## Finding the biaxial strain in the (010) plane at which BN (Fmm2) has the desired volume per atom

To find the biaxial strain in the (010) plane at which BN (Fmm2) has a volume per atom of 8.738 Å³ (within 0.050 Å³), I ran LDA calculations in VASP. Only -3, -1.5, 0, +1.5 and +3 % are available as settings for the runs.

At +3 %, the first calculation gives 9.271 Å³.

So far the value is too high. The next setting follows from the fact that stretching a crystal usually gives it more volume, which points to +1.5 %. Its result is 9.007 Å³.

A straight line through the last two runs reaches the target at about 0.0 %. The nearest available setting is 0 %, which gives 8.744 Å³.

That is within the tolerance, so the search stops here.

The table below lists every run from the steps above in chronological order.

```
strain (%)	volume per atom (Å³)
3	9.271
1.5	9.007
0	8.744
```